## Tuning the electron affinity of HfSeS (single layer) by biaxial strain in its plane

The aim is to find the biaxial strain in its plane that gives HfSeS (single layer) an electron affinity of 4.646 eV, to within 0.004 eV. Runs with HSE06@PBE in GPAW settle the question. The structures used here come from an earlier relaxation with PBEsol. Runs are available only at the following settings: -1, -0.5, 0 and +0.5 %.

Starting at 0 %, the calculation gives 4.589 eV.
The result falls short of the target. A second run at -0.5 % is needed to see which way to go, and it gives 4.618 eV.
A linear estimate based on the last two runs suggests -0.98 %. Since -1 % is the nearest setting available, that is where the next run goes. It gives 4.647 eV.
This result is close enough to the target of 4.646 eV, and the search stops after three runs.